Calculations with UPET at the PET-OMAD-S level were carried out candidate by candidate to find which of 11 crystals of two elements has a Debye temperature of 749.0 K within 10.0 K. The table below gives the known mean atomic mass for all candidates.

| candidate | structure | mean atomic mass (u) |
|---|---|---|
| Mn2B | I4/mcm | 40 |
| YIn | CsCl type | 102 |
| ZrW2 | cubic Laves | 153 |
| YS | rock salt | 60 |
| YAu | CsCl type | 143 |
| Al3Pt | Pm-3n | 69 |
| PdSb | NiAs type | 114 |
| WO3 | Cmcm | 58 |
| ZrCd3 | I4/mmm | 107 |
| BaS | rock salt | 85 |
| Mo3Ge | Pm-3n | 90 |

For crystals of two elements, earlier results indicate that the Debye temperature is mostly lower where the mean atomic mass is higher. We use this to guide the choice. Calculated first, ZrW2 has a Debye temperature of 289.9 K. With the result below the target, we turned to WO3, whose mean atomic mass of 58 u is lower, and found 435.9 K. The value lies below the target, and the next candidate, Mn2B, has a lower mean atomic mass of 40 u. It yields 749.9 K. With this result, the search has found the crystal it was looking for, after three runs.